Crystals that contain zinc screened for a target volume per atom

Among 15 crystals that contain zinc, one with a volume per atom of 20.10 Å³ to within 0.80 Å³ was sought. Candidates were calculated one at a time with PBEsol in VASP. Already available for all candidates is the mean atomic mass, as listed here.

| candidate | structure | mean atomic mass (u) |
|---|---|---|
| Zn4Se3S | Pm-3m | 66 |
| ZnCd2HgTe4 | Pm | 125 |
| ZnFe2O4 | spinel | 34 |
| SrHfZnCd3Sb4 | Pm | 116 |
| Cs4ZnHgCl8 | Pm | 77 |
| MgZn3Se2S2 | P3m1 | 55 |
| ZnSn3O4 | P-1 | 61 |
| Mg3ZnSe3S | Amm2 | 51 |
| Rb2SrZnF6 | P4/mmm | 44 |
| Mg2ZnCd2Se2S3 | Cm | 59 |
| Mg3ZnSe4 | Cm | 57 |
| ZnCuAgSnTe4 | Aem2 | 108 |
| La2MnZnO6 | R-3 | 49 |
| MgZnHgSe3 | P3m1 | 88 |
| ZnCu2PbO4 | P-3m1 | 58 |

For crystals that contain zinc, earlier results indicate that the volume per atom is mostly larger where the mean atomic mass is higher. This relation was used to choose candidates. First in line is ZnCd2HgTe4, yielding 32.66 Å³. The value lies above the target. The search therefore moves to Cs4ZnHgCl8, whose mean atomic mass of 77 u is lower, and obtains 34.26 Å³. The result for Cs4ZnHgCl8 moved away from the target, contrary to the rule of thumb, so the mean atomic mass is evidently not all that counts. As the value is above the target, ZnFe2O4 is chosen next for its lower mean atomic mass of 34 u, and it gives 10.30 Å³. The linear estimate based on the last two results is a mean atomic mass of about 52 u. Of the candidates not yet calculated, Mg3ZnSe3S (51 u) lies nearest and yields 19.62 Å³. Hence this crystal is the one being looked for, and no further candidates need to be examined.